For AlB4PN4 (R3m), we look for the biaxial strain in the (0001) plane at which the density equals 3.293 g/cm³ within a tolerance of 0.006 g/cm³. The answer is found by running PBE calculations in VASP at several settings. The settings available for runs are -0.75, 0, +0.75 and +1.5 %, and each run uses exactly one of them.

At 0 %, the starting point, the calculation yields 3.256 g/cm³.

The value so far was too low, and since stretching a crystal usually lowers its density, the search moved to -0.75 %, which gave 3.296 g/cm³.

As this lies within the tolerance of the target, the search ended at this point.